Goal: a band gap of 2.33 eV, within 0.30 eV, among 16 crystals of two elements. Candidates are run singly with PBEsol+D3(BJ) in VASP.

The candidates and their volumes per atom, from earlier calculations:

| candidate | structure | volume per atom (Å³) |
|---|---|---|
| MgCl2 | CdI2 type | 20.89 |
| MgO | rock salt | 9.07 |
| MgI2 | P6_3/mmc | 38.43 |
| La2O3 | P-3m1 | 15.54 |
| CO2 | Pnma | 14.23 |
| SiO2 | rutile | 7.76 |
| K2Te | antifluorite | 41.53 |
| MgBr2 | P6_3/mmc | 29.89 |
| InAs | zinc blende | 27.42 |
| CdTe | zinc blende | 32.97 |
| CdSe | wurtzite | 27.37 |
| GeO2 | P3_121 | 13.11 |
| MgF2 | P6_3/mmc | 12.78 |
| ZnO | rock salt | 9.56 |
| BeO | wurtzite | 6.77 |
| CO2 | I-4m2 | 7.98 |

Earlier results for crystals of two elements mostly pair a larger volume per atom with a smaller band gap. The next candidate is chosen on that basis. Starting with BeO, the calculated band gap is 7.65 eV. To bring the value down, MgBr2 (volume per atom 29.89 Å³, so larger) is tried: 2.30 eV. This is close enough to 2.33 eV. The crystal sought has been found after two runs.